For AlNiCu2 (F-43m), we look for the pressure at which the minimum optical phonon frequency equals 192.0 cm⁻¹ within a tolerance of 0.9 cm⁻¹. The answer is found by running PET-MAD-S 1.6 calculations in UPET at several settings. Runs can be carried out at 0, 1.5, 3 and 6 GPa and at no other settings.

Starting at 0 GPa, the value obtained is 174.4 cm⁻¹. The search began at one end of the settings, where the result turned out too low. Only one direction was left open after that, and the following run, at 3 GPa, gave 183.8 cm⁻¹. A straight line through the last two runs reaches the target at about 5.6 GPa. The nearest available setting is 6 GPa, and the run there gives 192.6 cm⁻¹. The run at 6 GPa gives 192.6 cm⁻¹, which meets the target of 192.0 cm⁻¹. In all, three runs were needed.